This search looked for a crystal among 9 bromine-doped crystals whose change in volume per atom was 2.62 % to within 0.10 %. Each candidate was calculated separately with r2SCAN+D4 in the unnamed plane-wave code. Values of distance to the site's neighbours for each candidate, taken from earlier calculations, were as follows.

| candidate | crystal structure | defect | mean distance to neighbours (Å) |
|---|---|---|---|
| GaN | zinc blende | Br-doped, cell of 32 atoms | 2.5466 |
| Na3ClO | Pm-3m | Br-doped, cell of 40 atoms | 3.1785 |
| Bi2Te2S | R-3m | Br-doped, cell of 35 atoms | 3.0975 |
| Ag3AsS4 | Pmn2_1 | Br-doped, cell of 32 atoms | 2.7810 |
| Zn5CdTe3Se3 | P3m1 | Br-doped, cell of 36 atoms | 2.7424 |
| Ga2CuAsSe2 | I-4m2 | Br-doped, cell of 30 atoms | 2.6594 |
| AlGaCu2S4 | I-42m | Br-doped, cell of 32 atoms | 2.6678 |
| Zn2In2S5 | R3m | Br-doped, cell of 36 atoms | 2.4204 |
| InAgS2 | Pna2_1 | Br-doped, cell of 32 atoms | 2.8778 |

The choice was guided by earlier results for bromine-doped crystals: in most of them, a larger distance to the site's neighbours came with a smaller change in volume per atom.

Br-doped Na3ClO was calculated first and gave 0.59 %. The value was too low. The search moved to a smaller distance to the site's neighbours with Br-doped InAgS2 (2.8778 Å), which gave 2.59 %. Its result lay close enough to the target of 2.62 %, so this was the crystal that was looked for.